This section determines the share of Ti replaced by Hf at which TiB2 (P6/mmm) has a lattice parameter c of 3.16 Å, within 0.01 Å, using LDA in Quantum ESPRESSO. Only the following settings are available for the runs: 0, 25, 50, 75 and 100 %.

Starting at 50 %, the calculation yields 3.32 Å. Too high so far. A single run cannot show the direction, so the next run is at 100 %, which gives 3.43 Å. Since the last step moved away from the target, the search turns to 0 % on the other side, which gives 3.16 Å. After three runs, the setting 0 % gives 3.16 Å, which meets the target.